### Finding the thickness of a film with (0001) faces that gives In3Ni2 (P-3m1) the mean nearest-neighbour distance we want

The question here is simple: which thickness of a film with (0001) faces gives In3Ni2 (P-3m1) a mean nearest-neighbour distance of 2.6132 Å, to within 0.0005 Å? We answer it step by step with PET-OMAD-S calculations in UPET. Only the following settings are available for the runs: 5.4, 10.7, 16.1 and 21.5 Å.

A first run at 21.5 Å returns 2.6117 Å. Our first run sat at one end of the range of settings, and the value it gave was too low. The only way forward is towards the other end, so we try 10.7 Å next and obtain 2.6159 Å. The results at 10.7 Å and 21.5 Å lie on either side of the target, so we choose 16.1 Å, between them, and get 2.6129 Å. That is close enough to the target of 2.6132 Å, and we can stop.